We next determine the share of Co replaced by Au that gives Co2Ag (CdI2 type) a lattice parameter a of 2.75 Å, within 0.01 Å, through a series of PBE calculations in VASP 6.6.1. Runs are available at 0, 5.56, 12.5 and 25 % and at no other settings.

Our first calculation was done at 12.5 %. It yields 2.70 Å.
Since the result is too low and one run alone does not show the direction, a second run followed at 25 %. It yields 2.75 Å.
The result falls within the tolerance, so this setting is the one we keep.